Finding a wanted longitudinal speed of sound among crystals that contain copper

The search covers 14 crystals that contain copper. The goal is a longitudinal speed of sound of 5.441 km/s within 0.090 km/s, calculated for each candidate in turn with PBEsol in VASP.

The mean atomic mass is known for all candidates and appears in the following table.

| candidate | structure | mean atomic mass (u) |
|---|---|---|
| Al4CuMo | I4/mmm | 45 |
| CuAg3Br4 | Pm-3m | 88 |
| CuPt3 | Cu3Au type | 162 |
| CuAsS2 | P3m1 | 51 |
| AlCuAg2 | P3m1 | 77 |
| Al5Cu | C2/m | 33 |
| CuPd3 | Cu3Au type | 96 |
| InNi2Cu | I4/mmm | 74 |
| Al2NiCu | P-6m2 | 44 |
| MgCuO2 | P-4m2 | 30 |
| CuAgPt2 | P4/mmm | 140 |
| AlCu3Rh2O6 | C2/m | 43 |
| CuO | wurtzite | 40 |
| Cu3AuO2 | R-3m | 70 |

Past results for crystals that contain copper guide the search. In these crystals a higher mean atomic mass mostly means a lower longitudinal speed of sound. The search begins with MgCuO2. The calculation yields a longitudinal speed of sound of 6.220 km/s. To bring the value down, you take CuAsS2, with a higher mean atomic mass (51 u), and obtain 5.464 km/s. That matches the target of 5.441 km/s, and the search ends after two runs.